**Search among crystals of the NiAs type for a wanted density**

The question was which of 10 crystals of the NiAs type would give a density of 9.18 g/cm³, with a tolerance of 0.20 g/cm³. Candidates were calculated one after the other with vdW-DF-C09 in SIESTA. For all candidates, the mean atomic mass was available in advance, as listed in the following table.

| candidate | mean atomic mass (u) |
|---|---|
| MgO | 20.2 |
| TiGe | 60.2 |
| MoN | 55.0 |
| ZrN | 52.6 |
| BN | 12.4 |
| TiS | 40.0 |
| NiTe | 93.1 |
| HfN | 96.2 |
| TiN | 30.9 |
| MnTe | 91.3 |

We used a trend seen in earlier results for crystals of the NiAs type: a higher mean atomic mass mostly went with a higher density.

We started with TiN, which gave 5.46 g/cm³. The result was below the target, and we moved to a higher mean atomic mass with MoN (55.0 u), which gave 9.12 g/cm³. This crystal met the requirement, and no further candidates were checked.